Target: a mean nearest-neighbour distance of 2.192 Å for ZrTiCN (P4/mmm), within 0.001 Å. The setting varied is strain along [100] under uniaxial stress, and the mean nearest-neighbour distance is calculated with PBEsol using Quantum ESPRESSO. Runs are available only at -1.5, 0, +1.5 and +3 %.

The first run, at 0 %, gives 2.201 Å. Too high. With only one point the direction is unclear, so +1.5 % was tried next, giving 2.197 Å.

On a linear estimate the target lies at about +3.4 %. Running at the nearest available setting, +3 %, yields 2.192 Å. This lies within tolerance of the target of 2.192 Å, and the search ends after three runs.

All runs described above are listed below in the order they were made.

```
strain (%)	mean nearest-neighbour distance (Å)
0	2.201
1.5	2.197
3	2.192
```